## Screening crystals of four elements by band gap

Here the goal is a band gap of 2.919 eV, to within 0.200 eV, among 12 crystals of four elements. I did the calculations one by one with GLLB-SC in GPAW 26.7.0. For the structures I used PBEsol relaxations done in advance, with a different method from the one used here.

I started from the mean atomic mass, which is known for all candidates:

| candidate | mean atomic mass (u) |
|---|---|
| CuCSN (P6_3mc) | 30 |
| AlCd2AgS4 (Pmn2_1) | 61 |
| Zn2Cd4SeS5 (P3m1) | 68 |
| Sr2ZrSnO6 (I4/m) | 48 |
| Sr2ZrTiO6 (P4/mcc) | 41 |
| BaSrHf2O6 (P4/mmm) | 68 |
| BaAlSiH (P3m1) | 48 |
| Cs2SrV4O12 (P4/mmm) | 39 |
| CaZnTeSe (R3m) | 78 |
| LiCNO (R3m) | 12 |
| YV2BiO8 (I-4m2) | 44 |
| ZrHfSi2O8 (I-4) | 38 |

In earlier results for crystals of four elements, the ones with a higher mean atomic mass mostly had a smaller band gap, which is what I used here.

1. For Cs2SrV4O12, my first candidate, the band gap is 4.349 eV.
2. This is too high, so a crystal with a higher mean atomic mass is next: Sr2ZrSnO6, with 48 u. It gives 7.006 eV.
3. That result for Sr2ZrSnO6 goes against the trend, so the mean atomic mass alone doesn't decide it. I continued from this point. Since the value is too high, the next choice is CaZnTeSe, whose mean atomic mass is higher at 78 u. The result is 2.565 eV.
4. To bring the value up, Zn2Cd4SeS5 is chosen for its lower mean atomic mass (68 u). Result: 1.755 eV.
5. That result for Zn2Cd4SeS5 goes against the trend, so the mean atomic mass alone doesn't decide it. I continued from this point. To bring the value up, AlCd2AgS4 is chosen for its lower mean atomic mass (61 u). Result: 3.014 eV.

This is the one, and the search ends here.